We search 12 sheets that contain selenium for one with a minimum direct gap of 1.44 eV, within 0.04 eV. Each candidate is calculated in turn with rev-vdW-DF2 in VASP 6.6.1. The table below lists the mean nearest-neighbour distance of each candidate, taken from earlier calculations.

| candidate | form | mean nearest-neighbour distance (Å) |
|---|---|---|
| Pt2SnSe4S2 | single layer | 2.48 |
| Al8Te2Se3S3 | 2 layers | 2.44 |
| Pb4TeSe2S | single layer | 2.83 |
| PbSe | 3 layers | 2.84 |
| Hf2Se3S | 3 layers | 2.61 |
| W4Se7S | 2 layers | 2.50 |
| Pt4Se7S | 2 layers | 2.49 |
| SnAsSe3 | 2 layers | 2.50 |
| Ga2SeS | 4 layers | 2.42 |
| BiSb3Se6 | 2 layers | 2.84 |
| W3MoSeS7 | 2 layers | 2.42 |
| Hf2TiSe3S3 | single layer | 2.53 |

For sheets that contain selenium, earlier results suggest that as the mean nearest-neighbour distance rises, the minimum direct gap tends to fall. That helps in choosing which candidate to try.

Our first choice is Pt4Se7S, with a result of 0.49 eV.

The result is below the target. Next is W3MoSeS7, with a smaller mean nearest-neighbour distance of 2.42 Å, which gives 1.46 eV.

This is the crystal we were after, which ends the search after two runs.